The task is to find, among 11 films that contain tin, one with an electron affinity of 2.42 eV ± 0.10 eV. Candidates are calculated one after another with PBEsol in VASP.

The table below summarises the band gap for each candidate, taken from earlier calculations.

| candidate | crystal structure | film | band gap (eV) |
|---|---|---|---|
| Ca2SnO4(010) | Pbam | 4.8 Å | 2.487 |
| Hf2NiPtSn2(11-20) | R3m | 4.4 Å | 0.288 |
| Si5Sn(010) | Imm2 | 17.8 Å, H-capped | 0.413 |
| SiGe4Sn(11-20) | P3m1 | 4.1 Å, H-capped | 1.771 |
| Sr2HfSnO6(100) | I4/m | 11.4 Å | 2.728 |
| Ba2SnPbO6(100) | – | 9 Å, O at the surface | 0.480 |
| Sn2SeS(11-20) | R-3m | 8.3 Å | 0.732 |
| Sn3S2O4(001) | – | 8 Å, S at the surface | 0.827 |
| Si2SnN4(010) | P2_1/m | 6.1 Å | 0.761 |
| Sn2PbSe3(11-20) | P-3m1 | 8.5 Å | 0.688 |
| BaSrSn2S4(010) | – | 12 Å, Sr at the surface | 1.674 |

A guide for the search comes from earlier results for films that contain tin. Within this group, a larger band gap mostly goes with a smaller electron affinity.

We start with Si5Sn(010). Its electron affinity comes out as 3.85 eV.

Since the value is too high, the next crystal should have a larger band gap. The choice is BaSrSn2S4(010), at 1.674 eV, and it yields 2.39 eV.

That is within the tolerance, so this is the crystal the search was meant to find.